### Search for the strain along [100] under uniaxial stress that gives GeO2 (rutile) a target density

The question is at which strain along [100] under uniaxial stress the density of GeO2 (rutile) reaches 6.170 g/cm³, within 0.005 g/cm³. Calculations with rigid-ion Morse in LAMMPS answer it. Runs are possible only at the following settings: -2, -1, 0, +1 and +2 %.

The first setting is +2 %. It yields 6.102 g/cm³. The current value is too low. It is known that stretching a crystal usually lowers its density. The next setting is chosen on that basis. The run uses 0 %. It gives 6.159 g/cm³.

The last step went the right way but not far enough. The next run is at −1 %, further on. It gives 6.186 g/cm³. Between −1 % and 0 % there is no further setting. Their results enclose the target of 6.170 g/cm³. Each result is outside the tolerance. The nearest is 0 %. It gives 6.159 g/cm³. The target would be reached at about −0.4 % on a straight line.

All runs from this protocol are collected in the following table. They appear in the order of execution.

| strain (%) | density (g/cm³) |
|---|---|
| 2 | 6.102 |
| 0 | 6.159 |
| −1 | 6.186 |